## Finding the biaxial strain in the (100) plane at which CrF2 (P2_1/c) reaches a wanted mean nearest-neighbour distance

Problem: at which biaxial strain in the (100) plane does the mean nearest-neighbour distance of CrF2 (P2_1/c) reach 1.9813 Å, within 0.0008 Å? I answer this with r2SCAN+rVV10 calculations in the unnamed plane-wave code. For the calculations, I am limited to -1.2, 0, +1.2 and +2.4 %.

At 0 % I obtain 1.9677 Å.
The result is too low. I know that stretching a crystal usually moves its atoms apart, so the next setting is +1.2 %. It gives 1.9734 Å.
From the last two points, a straight line gives roughly +2.9 %. The closest setting I can use is +2.4 %, and it gives 1.9818 Å.
That is close enough to the target of 1.9813 Å, and I stop.